At which biaxial strain in the (111) plane does the strain normal to the plane of Sr7CaTi8O24 (Pm-3m) reach 0.550 %, give or take 0.050 %? Calculations with rigid-ion Morse in LAMMPS 22 Jul 2025 can answer that. Only -1, -0.5, +0.5 and +1 % are available as settings for the runs.

The first run, at +1 %, gives −0.505 %. With the current value too low, we can use a simple physical fact. A crystal that is stretched in a plane usually gets thinner across it. Following this, the search moves to +0.5 % and obtains −0.255 %. The last two runs, joined by a straight line, reach the target at roughly −1.11 %. So the next run is at −1 %, the nearest setting available, giving 0.522 %. This is close enough to the target of 0.550 %, and the search stops.